## Finding the thickness of a hydrogen-capped film with (110) faces at which GeSn (zinc blende) reaches a target band gap

The task is to tune the thickness of a hydrogen-capped film with (110) faces for GeSn (zinc blende) until its band gap is 0.6 eV, give or take 0.1 eV. Each run is a PBE calculation in VASP. The available settings are 4.4, 6.6, 8.8 and 11 Å. No other values can be run.

The search begins at 4.4 Å, where the value is 1.4 eV. The first run used the setting at one end of the range, and its value came out too high. Only settings on one side remain, so 8.8 Å is next. It gives 0.6 eV. Close enough. The search stops after two runs.